For Ag3As (Pmm2), we looked for the biaxial strain in the (001) plane at which the Fermi velocity was 7.7 ×10⁵ m/s, give or take 0.1 ×10⁵ m/s. We ran rev-vdW-DF2 in CP2K at one setting after another. We could only run calculations at -2, -1, 0, +1 and +2 %, so we limited the search to these settings.

At 0 %, the first calculation gave 7.2 ×10⁵ m/s. The value was below the target, but a single run did not show the direction to move in. We tried -1 % next and got 7.4 ×10⁵ m/s.

A linear estimate from the last two runs put the target near -2.5 %. We used -2 %, the closest setting we could take, and obtained 7.7 ×10⁵ m/s. This was within the tolerance, so the search stopped here.

To review the procedure, the table below shows every run in the order in which it was performed.

| strain (%) | mean Fermi velocity (×10⁵ m/s) |
|---|---|
| 0 | 7.2 |
| -1 | 7.4 |
| -2 | 7.7 |